Search for a target band gap among crystals that contain indium

To find which of 10 crystals that contain indium reaches a band gap of 1.19 eV to within 0.05 eV, candidates were calculated in turn using RPBE as implemented in VASP. The atomic positions and cell shapes had been optimized beforehand with PBEsol. Each candidate's mean atomic mass, which is known in advance, appears in the following table.

| candidate | structure | mean atomic mass (u) |
|---|---|---|
| YAlIn2N4 | P3m1 | 50.2 |
| GaInTe2 | I4/mcm | 109.9 |
| CaInAs | P3m1 | 76.6 |
| LaInO3 | R-3c | 60.3 |
| Li4In2CoAu | R3m | 64.2 |
| Sc3In2N5 | Immm | 43.5 |
| SrInAs | P3m1 | 92.5 |
| InN | wurtzite | 64.4 |
| YScIn2N4 | P3m1 | 52.4 |
| BaInAs | P3m1 | 109.0 |

Among crystals that contain indium, a higher mean atomic mass has in earlier results mostly gone with a smaller band gap, which served as a guide in choosing the next candidate.

Starting with SrInAs, the calculation gives a band gap of 0.47 eV. The result lies below the target, and the search moves to a lower mean atomic mass. For CaInAs (76.6 u) the calculation yields 0.21 eV. With CaInAs, the result moved away from the target despite the rule of thumb, a sign that the mean atomic mass does not account for everything. Since the value falls short of the target, the next candidate is YScIn2N4, whose mean atomic mass is lower at 52.4 u. Its result is 1.20 eV. This crystal is therefore the one that was sought, and the search ended there.